At which biaxial strain in the (0001) plane does the volume per atom of BN (P-6m2) reach 8.94 Å³, within 0.03 Å³? Calculations with r2SCAN+rVV10 in VASP 6.6.1 answer this. The available settings are -1, 0, +1 and +2 %. Runs at other settings are not possible.

Run 1 at 0 %: 8.74 Å³. The current value is too low. Since stretching a crystal usually gives it more volume, the next run uses +2 %, which gives 9.11 Å³. A straight line through the last two runs reaches the target at about +1.1 %. The nearest available setting, +1 %, gives 8.92 Å³. This meets the target 8.94 Å³ within the tolerance. The search ends here, after three runs.

The complete list of runs, in chronological order, is as follows.

```
strain (%)  volume per atom (Å³)
0                           8.74
2                           9.11
1                           8.92
```